**Adjustment of the mean nearest-neighbour distance of ZrMoN2 (P-6m2) by biaxial strain in the (0001) plane**

The following runs, performed with PET-MAD-S 1.6 in UPET, seek the biaxial strain in the (0001) plane that brings the mean nearest-neighbour distance of ZrMoN2 (P-6m2) to 2.219 Å, with a tolerance of 0.002 Å. Calculations are available only at the following settings: -1.5, -0.75, 0, +0.75 and +1.5 %.

At 0 %, the initial calculation yields 2.210 Å.

So far the result is too low. It is known that stretching a crystal usually moves its atoms apart. The search therefore moves to +0.75 %, which yields 2.218 Å. This is close enough to the target of 2.219 Å to satisfy the tolerance. The search therefore ends, having required two runs.